Which of 9 crystals of space group P3m1 has an effective electron mass of 0.07 mₑ, within 0.01 mₑ? To answer this, candidates are calculated one after another using LDA in CP2K. The crystal structures were relaxed beforehand with PBEsol, a different method from the one used for the values here.

The candidates and their minimum direct gap, as obtained in earlier calculations, are tabulated below.

```
candidate,minimum direct gap (eV)
AlGa2As2P,0.8
Si11Ge,0.9
ScAl2GaN4,2.9
ScGa4BN6,2.3
Ge2SnTe2Se,0.4
Mg6Te2SeS3,1.1
Ga3AlN4,2.3
ScAl2In3N6,0.8
Y2GaBN4,1.2
```

For crystals of space group P3m1, previous results indicate that the effective electron mass is mostly larger where the minimum direct gap is larger, and the search makes use of this.

ScGa4BN6 is taken first, and its effective electron mass is 0.25 mₑ.

This is too high, so a crystal with a smaller minimum direct gap comes next: Y2GaBN4, whose minimum direct gap is 1.2 eV. It gives 0.16 mₑ.

Since the result is above the target, AlGa2As2P is chosen next for its smaller minimum direct gap of 0.8 eV. Its result is 0.07 mₑ.

This meets the target of 0.07 mₑ to within tolerance, and the search among the crystals ends.